For ScAl (CsCl type), we search for the share of Sc replaced by Ni that gives a c-axis Drude plasma energy of 4.938 eV within 0.010 eV. The runs use PBEsol in VASP. Calculations are available only at 0, 33.3, 66.7 and 100 %.

The search begins at 33.3 %, with a result of 4.912 eV. Too low so far. With one run, the way is unclear. We test 66.7 %, which gives 4.961 eV. Between the neighbouring settings 33.3 % and 66.7 %, the result passes through the target of 4.938 eV. Neither setting is within the tolerance. The nearest result is 4.961 eV at 66.7 %. By linear interpolation, the target would be reached at about 51 %.